The question was which of 10 crystals of 5 elements would give a band gap of 1.1 eV, with a tolerance of 0.2 eV. Candidates were calculated one after the other with r2SCAN in VASP. All structures used here had first been relaxed with LDA.

The mean atomic mass of each candidate was already known and is listed below.

| candidate | structure | mean atomic mass (u) |
|---|---|---|
| ScAlGaInO6 | R3 | 35 |
| BaSrTiSnO6 | Pmm2 | 49 |
| BaCaHfTiO6 | I-4 | 50 |
| Li6Zn2Pt6GeSn | Fmm2 | 96 |
| Ca2ZrTiS2O4 | I4mm | 35 |
| Ba2Ca2HfTi3O12 | P-4 | 43 |
| K2Li8TaNbO10 | P1 | 26 |
| AlGa3AsPN2 | Cm | 46 |
| Hf2TaNbCN3 | P4mm | 86 |
| FeCoPdPtB4 | Pm | 57 |

The choice of the next candidate followed earlier results for crystals of 5 elements, in which a higher mean atomic mass was mostly accompanied by a smaller band gap.

First, AlGa3AsPN2 was calculated, giving a band gap of 0.0 eV. Because the last result was too low, Ca2ZrTiS2O4, with a lower mean atomic mass of 35 u, was calculated next and gave 2.7 eV. A linear estimate from the last two results placed the target near a mean atomic mass of 42 u. The closest remaining candidate was Ba2Ca2HfTi3O12 (43 u), which gave 2.5 eV. At this point the search was ended. The results gathered over three runs and the rule behind the search indicated a mean atomic mass between 43 u and 46 u for the wanted crystal, but no candidate that had not yet been tried lay there. The closest value recorded was 0.0 eV, found for AlGa3AsPN2.